The goal: among 16 crystals of space group I-4m2, find an elastic constant C13 of 125 GPa. Within 4 GPa is fine. The elastic constant C13 comes from PET-OMAD-S, run in UPET 0.3.1, candidate by candidate.

Earlier calculations gave the mean nearest-neighbour distance for every candidate. The table lists them.

```
candidate   mean nearest-neighbour distance (Å)
Al2GaSbAs2                                2.505
La3Ge2N3O4                                2.105
NaLiPdH4                                  1.847
Si5Ge3C2                                  2.162
BaGaCuP2                                  2.600
Hg5Se4S                                   2.624
Ga2InAs3                                  2.492
Ga2BSbAs2                                 2.340
TiMoC                                     2.039
B3AsN2                                    1.689
Mg5TeSe4                                  2.598
Si2GeSnC2                                 2.064
TiSi2C3                                   1.916
AlIn2P3                                   2.461
Zn4BeTe5                                  2.577
Al2GaP3                                   2.363
```

Earlier results on crystals of space group I-4m2 tell us something. Mean nearest-neighbour distances and elastic constants C13 mostly move in opposite directions there. A larger mean nearest-neighbour distance points to a lower elastic constant C13. That guides the search. For Ga2InAs3, the elastic constant C13 is 46 GPa. That's our starting point. Below target. Next is TiSi2C3, whose mean nearest-neighbour distance is smaller, at 1.916 Å. We get 135 GPa. A linear estimate from the last two results says: mean nearest-neighbour distance near 1.981 Å. The nearest candidate left is TiMoC, with 2.039 Å. Result: 124 GPa. This crystal fits. The search ends here.